I now ask what pressure brings the lattice parameter a of TaS2 (R-3m) to 3.32 Å, allowing a tolerance of 0.01 Å. To find out, I carried out a series of r2SCAN+D3(BJ) calculations in VASP 6.6.1. Calculations are available only at the following settings: 0, 2, 4 and 6 GPa.

I started the search at 0 GPa, where the value comes out as 3.36 Å. The search has so far produced a value that is too high. As pressure usually shortens the lattice parameters, the setting to try next is 2 GPa. Its result is 3.34 Å. A straight line through the last two runs reaches the target at about 4.0 GPa. The nearest available setting is 4 GPa, and there I obtain 3.32 Å. The result falls within the tolerance, and three runs were enough to reach it.